This part of the data set asks which of 10 crystals of the Cu3Au type has a Fermi velocity of 7.02 ×10⁵ m/s, within 0.20 ×10⁵ m/s. The Fermi velocity is calculated for one candidate at a time with LDA in VASP. Previous calculations provide the volume per atom of each candidate. They are summarised in the table below.

| candidate | volume per atom (Å³) |
|---|---|
| FeCo3 | 9.7 |
| MnNi3 | 10.3 |
| Al3Rh | 13.9 |
| VIr3 | 13.5 |
| MgIn3 | 22.9 |
| CoNi3 | 10.1 |
| ScGa3 | 16.0 |
| YAl3 | 18.4 |
| AgPt3 | 15.0 |
| Nb3Si | 16.3 |

The choice of candidates is guided by earlier results for crystals of the Cu3Au type. In these, a larger volume per atom has mostly come with a higher Fermi velocity. First, CoNi3 is calculated. Its Fermi velocity is 2.22 ×10⁵ m/s. Too low, so the next choice is ScGa3, whose volume per atom is larger (16.0 Å³). The result is 6.89 ×10⁵ m/s. This crystal meets the target of 7.02 ×10⁵ m/s, which ends the search.